The question here is which of 10 crystals of space group Pm has a minimum direct gap of 1.047 eV, within 0.070 eV. The minimum direct gap is calculated with rVV10 in the unnamed code, one candidate at a time. The volume per atom of each candidate is known from earlier calculations and is listed below.

| candidate | volume per atom (Å³) |
|---|---|
| Pb4TeSeSO | 29.99 |
| WMoO6 | 12.86 |
| In2Bi2Te3S3 | 29.91 |
| Zn3SnTeSe3 | 27.61 |
| Ge2SeS | 23.41 |
| Bi4Se3S3 | 27.78 |
| Ag2C2SN2O | 17.40 |
| W4Te7Se | 26.00 |
| Ge2Pb2TeSe2S | 28.65 |
| MgGeSn2O4 | 17.53 |

The choice is guided by what earlier results show for crystals of space group Pm: where the volume per atom is larger, the minimum direct gap is mostly smaller.

The search begins with Zn3SnTeSe3, and the result is 1.234 eV. The result lies above the target, so the search moves to a larger volume per atom. In2Bi2Te3S3, at 29.91 Å³, gives 0.532 eV. Drawing a straight line through the last two results, we expect the target near a volume per atom of 28.22 Å³. Ge2Pb2TeSe2S, with 28.65 Å³, is the nearest remaining candidate and gives 0.495 eV. The rule of thumb fails for Ge2Pb2TeSe2S, whose result lies further from the target. So the volume per atom is not the only thing that counts. We continue the search. Since the value falls short of the target, Bi4Se3S3 was taken next because of its smaller volume per atom of 27.78 Å³. The result is 1.064 eV. This crystal is the one the search was for. It took four runs to find it.